The aim is to find, among 8 indium-doped crystals, one with a change in volume per atom of 0.662 %, within 0.040 %. Candidates are calculated one after another with LDA in CP2K 2026.2. For each candidate, the distance to the site's neighbours is already known from previous calculations. The table lists these values.

```
candidate    crystal structure                                                                defect  mean distance to neighbours (Å)
Pb2SeS                    R-3m                                            In-doped, cell of 28 atoms                             2.84
CdHgTeSe                   R3m                                            In-doped, cell of 28 atoms                             2.74
Al2Ga3As2P3                R3m                                            In-doped, cell of 30 atoms                             2.55
Ge2As2Te5                P-3m1                                            In-doped, cell of 36 atoms                             2.99
GeSnO4                   I-4m2                                            In-doped, cell of 30 atoms                             2.11
CdSnSe2                 P4/mmm                                            In-doped, cell of 32 atoms                             2.94
ZnPbS2                    R-3m  In-doped, −4.5% biaxial strain in the (0001) plane, cell of 32 atoms                             2.43
MgAg2SnTe4               I-42m                                            In-doped, cell of 40 atoms                             2.82
```

Earlier results for indium-doped crystals show that those with a larger distance to the site's neighbours mostly have a smaller change in volume per atom. This guides the choice of the next candidate.

The first calculation, for In-doped Al2Ga3As2P3, gives 1.538 %.

The result is above the target. A crystal with a larger distance to the site's neighbours is next, In-doped Pb2SeS at 2.84 Å, and it gives −0.972 %.

Joining the last two results by a straight line suggests a distance to the site's neighbours of about 2.65 Å. In-doped CdHgTeSe, at 2.74 Å, is the nearest remaining candidate and gives 1.107 %.

A linear estimate through the last two points gives a distance to the site's neighbours of about 2.76 Å. The nearest candidate still untried is In-doped MgAg2SnTe4, at 2.82 Å, and it gives 0.663 %.

That settles it: this is the crystal that was looked for.